The task is to find the pressure that brings the volume per atom of AlCo (CsCl type) to 11.0 Å³, within 0.1 Å³. Calculations with PBE in SIESTA 5.4.2 answer it. We restrict the search to 0, 3, 6 and 12 GPa, since the setup allows runs at these settings only.

At 0 GPa, the first calculation yields 11.7 Å³.

The result so far is too high. Since pressure lowers the volume per atom, the search moves to 3 GPa, which gives 11.5 Å³.

A linear estimate from the last two runs puts the target near 10.5 GPa. We run the nearest available setting, 12 GPa, and get 11.0 Å³.

This lies within the tolerance, and the search closes after three runs.